Finding the pressure that gives Al3Ga3Bi2Sb3As (Cm) the wanted mean nearest-neighbour distance

The task is to find the pressure at which the mean nearest-neighbour distance of Al3Ga3Bi2Sb3As (Cm) reaches 2.5877 Å, within 0.0040 Å. We answer this with PBE calculations in GPAW 26.7.0. Runs can only be done at the following settings: 0, 1.5, 3, 4.5 and 6 GPa.

At 0 GPa, our first calculation gives 2.6243 Å. The result so far is too high. Since pressure usually brings the atoms closer together, the next run uses 1.5 GPa, which gives 2.5972 Å. The direction was right but the step was too small. Going on to 3 GPa, we get 2.5750 Å. No available setting hits the target. The settings 1.5 GPa and 3 GPa are neighbours, and 2.5877 Å falls between their results without either coming close enough. The best we have is 1.5 GPa, which gives 2.5972 Å. Interpolating linearly between them, the target would be reached at about 2.1 GPa.

The following table gives each run mentioned so far, in the order in which it was made.

```
pressure (GPa)  mean nearest-neighbour distance (Å)
0                                            2.6243
1.5                                          2.5972
3                                            2.5750
```